Calculations with PET-MAD-S 1.6 in UPET were performed for one candidate at a time, in order to identify among 12 crystals of space group P-3m1 one whose elastic constant C33 is 360 GPa, within 20 GPa.

Earlier calculations have provided the mean nearest-neighbour distance for each candidate. These values are given below.

```
candidate  mean nearest-neighbour distance (Å)
Be2HgP2                                   2.34
SiSn                                      2.55
InAuSn2                                   2.88
TaNbN2                                    2.20
Be2CdN2                                   1.91
Cd6Te5Se                                  3.00
Zr2HfN3                                   2.27
CsTlBr2                                   3.44
RbKZrF6                                   2.19
LiCu3Sn2                                  2.52
Hf2TiC3                                   2.26
MgPb2Se3                                  2.93
```

Among crystals of space group P-3m1, a larger mean nearest-neighbour distance has been found in earlier results to go mostly with a lower elastic constant C33, and the choice of candidates was guided accordingly.

1. A value of 123 GPa was obtained for the first candidate, SiSn.
2. Too low a result led to the choice of a crystal with a smaller mean nearest-neighbour distance, namely RbKZrF6 (2.19 Å), which yielded 41 GPa.
3. Contrary to expectation, the result for RbKZrF6 lies further from the target, so the mean nearest-neighbour distance alone is not decisive. Further candidates were then calculated. As the value fell short of the target, Be2CdN2, whose mean nearest-neighbour distance is smaller at 1.91 Å, was calculated next and gave 346 GPa.

The search was accordingly concluded, this crystal being the one that was looked for.